The task is to set the biaxial strain in the (100) plane so that the density of La2HSe2I (Pmm2) is 5.85 g/cm³, give or take 0.02 g/cm³. We use PBEsol calculations in VASP. Only the following settings are possible for the runs: -1, 0, +1 and +2 %.

We begin with a run at 0 %. It gives 5.91 g/cm³. The value so far is too high. We know that stretching a crystal usually lowers its density. So the next run used +2 %. It gave 5.72 g/cm³. We draw a straight line through the last two results. It meets the target at about +0.6 %. So we run at +1 %, the closest available setting, and get 5.82 g/cm³. 0 % and +1 % are neighbouring settings. Their results enclose the target of 5.85 g/cm³. Still, both miss the tolerance. The nearer result is for +1 %, at 5.82 g/cm³. A straight line between them meets the target at about +0.7 %.

The next table shows every run in the order it was done.

| strain (%) | density (g/cm³) |
|---|---|
| 0 | 5.91 |
| 2 | 5.72 |
| 1 | 5.82 |